Screening of films that contain aluminium for a wanted minimum direct gap

Calculations with PBEsol in the unnamed code are made for one candidate at a time, to find which of 12 films that contain aluminium has a minimum direct gap of 3.128 eV within 0.100 eV.

Earlier calculations give the following values of the mean nearest-neighbour distance for the candidates.

```
candidate	crystal structure	film	mean nearest-neighbour distance (Å)
Al4GaAs5(010)	Cm	6.0 Å	2.4425
AlGa2N3(100)	Imm2	9.5 Å	1.8712
LiAlO2(11-20)	R-3m	14.0 Å	1.9071
AlGa4As4P(010)	Cm	4.0 Å	2.3593
AlGaO3(010)	Cc	5.6 Å	1.7199
GaAlAs2(110)	I-42d	6.0 Å	2.4418
AlGa3As2P2(010)	Cm	3.9 Å	2.3241
AlIn2P3(11-20)	P3m1	6.1 Å	2.4328
Al4Sb3As(11-20)	R3m	8.5 Å	2.5746
Sc4AlInN6(010)	C2/m	9.4 Å	2.0640
Al4GaSbAs4(11-20)	R3m	8.2 Å	2.4572
Sr3Al2O6(101)	I4/mmm	11.0 Å	2.0169
```

For films that contain aluminium, a larger mean nearest-neighbour distance has mostly been found together with a smaller minimum direct gap. The next candidate is chosen on this basis.

For GaAlAs2(110), taken first, the minimum direct gap is found to be 0.399 eV. The value lies below the target. The next candidate, AlGaO3(010), has a smaller mean nearest-neighbour distance (1.7199 Å) and yields 3.174 eV. With this result, the search is concluded. This crystal meets the target.